## Finding a crystal with a set surface energy among films with (11-20) faces

Here the question was which of 8 films with (11-20) faces reaches a surface energy of 0.49 J/m², to within 0.09 J/m². The candidates were done one after another with PBEsol in VASP.

We already have the mean nearest-neighbour distance of each candidate from previous calculations. They are:

\begin{tabular}{lrrr}
\hline
candidate & crystal structure & film & mean nearest-neighbour distance (Å) \\
\hline
Al2GaCo2(11-20) & P3m1 & 6.0 Å & 2.3756 \\
SrPbF4(11-20) & R-3m & 6.2 Å & 2.4391 \\
InCuAg2(11-20) & P3m1 & 7.4 Å & 2.6379 \\
Y2ScAlN4(11-20) & R3m & 6.5 Å & 2.0591 \\
ZrTiN2(11-20) & P-6m2 & 6.1 Å & 2.0355 \\
Al3GaSb4(11-20) & R3m & 4.4 Å & 2.6180 \\
FeCoNi(11-20) & P3m1 & 3.7 Å & 2.3281 \\
PdPt(11-20) & R-3m & 9.6 Å & 2.6687 \\
\hline
\end{tabular}

The choice is guided by earlier results for films with (11-20) faces: in those, a larger mean nearest-neighbour distance mostly came with a lower surface energy. For the first run I took ZrTiN2(11-20), and the result is 2.72 J/m². Too high, so the next choice is a crystal whose mean nearest-neighbour distance is larger. That is Al3GaSb4(11-20), at 2.6180 Å, and it comes out at 0.52 J/m². This is close enough to the target of 0.49 J/m², so the search ends here, after two runs.